Which of 9 sheets that contain antimony has an ionisation energy of 5.23 eV, within 0.07 eV? To answer this, we calculated the ionisation energy of the candidates one at a time, with PBE+D3 in CP2K 2026.2. The mean nearest-neighbour distance of each candidate is known from earlier calculations and is listed in the table below.

```
candidate          form  mean nearest-neighbour distance (Å)
Sb4Se5S    single layer                               2.6381
BiSbS3     single layer                               2.7278
Sb2Te3         3 layers                               3.0694
BiSbTe2Se  single layer                               3.0152
BiSbSe3    single layer                               2.8605
Sb2Se3         2 layers                               2.8581
Sb2S3          3 layers                               2.7238
InBi2SbS6  single layer                               2.5869
BiSbTe3        2 layers                               3.0817
```

The selection was guided by the trend seen earlier for sheets that contain antimony, in which a larger mean nearest-neighbour distance mostly comes with a lower ionisation energy.

Our starting point was Sb2S3, for which the calculation gave 5.71 eV. The result was too high. We therefore chose a candidate with a larger mean nearest-neighbour distance, Sb2Se3 with 2.8581 Å, and obtained 5.29 eV. With this result the sought crystal had been found, and no further candidates were examined.